For SiGe5N8 (Pm), the biaxial strain in the (100) plane is varied until the band gap equals 2.48 eV within 0.02 eV. Each run is a PBE+D3(BJ) calculation in CP2K. The geometries used here come from an earlier relaxation with PBEsol. Calculations can be carried out for -2, -1, 0, +1 and +2 % only, and at no other setting.

The first run, at -2 %, gives 2.79 eV. Result of the first run, made at an extreme setting: too high. This leaves settings on one side only. -1 % is run next and gives 2.73 eV.

A straight line through the last two runs reaches the target at about +3.2 %. The nearest available setting is +2 %, which gives 2.30 eV. From a straight line through the two latest results, the target falls at roughly +0.7 %. The closest available setting is +1 %. It yields 2.48 eV. The result meets the target of 2.48 eV within tolerance. The search ends after four runs.